This part of the work searches over biaxial strain in the (001) plane for PbTiO3 (I4/m) until its minimum direct gap matches 2.41 eV to within 0.01 eV, using PBE calculations in GPAW. Only -1.5, -0.75, 0, +0.75 and +1.5 % are open to us as settings for the runs.

First up is the run at 0 %, which gives 2.38 eV. That is too low, and one run doesn't tell us which way to go, so we tried +0.75 % next. It gives 2.41 eV. That result falls inside the tolerance, which completes the search.